Among 10 crystals of four elements, I looked for one with a Debye temperature of 560.1 K, within 20.0 K, calculating one at a time with PET-OMAD-S+D3(BJ) in UPET 0.3.1.

The mean atomic mass was already known for every candidate, as listed below.

```
candidate           mean atomic mass (u)
Al5GaSb2P4 (Cm)                     47.7
AlGaInP3 (Imm2)                     50.7
MgBeHgS3 (P3m1)                     55.0
MgZn2CdTe4 (Pm)                     97.2
Al4In3As4P3 (R3m)                   60.4
YSc2InN4 (P4mm)                     43.7
Zn5CdTe3Se3 (P3m1)                  88.3
Al6SbAsP4 (Cm)                      40.2
Y2Sc2AlN5 (R3m)                     36.5
MgZn2CdSe4 (Pm)                     72.9
```

To choose, I relied on what earlier results show for crystals of four elements: where the mean atomic mass is higher, the Debye temperature is mostly lower.

1. First up was Al5GaSb2P4, with a result of 365.6 K.
2. That is too low, so the next candidate needed a lower mean atomic mass: Y2Sc2AlN5, with 36.5 u. It gave 741.3 K.
3. Drawing a straight line through the last two points suggests a mean atomic mass of roughly 41.9 u. The closest remaining candidate is Al6SbAsP4, at 40.2 u, which gave 419.6 K.

The search has come to an end without a match. Going by the results so far and the rule that guided the search, the crystal we want should have a mean atomic mass between 36.5 u and 40.2 u, but none of the untried candidates falls in that range. The closest I got was Al6SbAsP4, at 419.6 K.